To find a volume per atom of 23.1 Å³, within 0.8 Å³, among 13 crystals of space group P-4m2, we calculate the volume per atom of single candidates in turn, with r2SCAN in the unnamed plane-wave code.

Before any calculation, we already know the mean atomic mass of each candidate, as listed below.

```
candidate	mean atomic mass (u)
RhIrMo6	108.85
Zr2HfTiS8	55.44
Ga2AsP	61.34
GeSiC2	31.18
Zr2HfTiO8	44.73
Al6BiSb5	81.64
Zr2AlSb3	95.79
ZnSiP2	38.85
HgPbS2	117.98
Al2RuMo5	79.35
Zr2HfTiSe8	86.71
Sc2Au2GeSn	112.53
NbSiC2	36.25
```

We let earlier results for crystals of space group P-4m2 guide the choice. In those, a higher mean atomic mass mostly came with a larger volume per atom.

1. First we calculate GeSiC2 and find 11.1 Å³.
2. Too low, then, and so the next candidate should have a higher mean atomic mass. We take Zr2HfTiSe8 (86.71 u) and find 23.4 Å³.

This crystal meets the requirement, which completes the search.